**Which of the crystals that contain rubidium has the wanted band gap**

Which of 11 crystals that contain rubidium has a band gap of 3.698 eV, within 0.100 eV? The band gap is calculated with PBEsol in the unnamed code, one candidate at a time. Previous work has computed the formation energy for each candidate. The table collects these values.

<table>
<tr><th>candidate</th><th>structure</th><th>formation energy (eV/atom)</th></tr>
<tr><td>RbBa3</td><td>P6_3/mmc</td><td>0.1327</td></tr>
<tr><td>RbNaCuBr4</td><td>I-4m2</td><td>−1.0436</td></tr>
<tr><td>Rb2SnI6</td><td>Fm-3m</td><td>−1.0720</td></tr>
<tr><td>RbKCuBr4</td><td>I-4m2</td><td>−1.1223</td></tr>
<tr><td>ThRbCuS3</td><td>Cmcm</td><td>−1.5067</td></tr>
<tr><td>RbTi2PC</td><td>P4mm</td><td>−0.4290</td></tr>
<tr><td>RbAgB2F8</td><td>Amm2</td><td>−2.6349</td></tr>
<tr><td>Rb5AgTe3</td><td>P-62m</td><td>−0.7587</td></tr>
<tr><td>Rb2KF3</td><td>C2/c</td><td>−2.6769</td></tr>
<tr><td>Rb3As5O9</td><td>P31m</td><td>−1.4513</td></tr>
<tr><td>RbYSeO</td><td>Pmm2</td><td>−1.9699</td></tr>
</table>

Past calculations on crystals that contain rubidium point to a trend. A higher formation energy mostly comes with a smaller band gap. This guides the choice of candidates.

1. The search opens with Rb2KF3. Its band gap is 5.758 eV.
2. This is above the target. A candidate with a higher formation energy should help, and ThRbCuS3 has one, at −1.5067 eV/atom. Its result is 1.928 eV.
3. A straight line through the last two results puts the target at a formation energy of about −2.0475 eV/atom. Of the candidates left, RbYSeO comes nearest, at −1.9699 eV/atom. It gives 0.765 eV.
4. With RbYSeO, the value went the wrong way. The formation energy clearly does not tell the whole story. We continue. Since the result is below the target, I chose a crystal with a lower formation energy, namely RbAgB2F8 (−2.6349 eV/atom), which gave 3.648 eV.

That makes this crystal the answer. It took four runs to find it.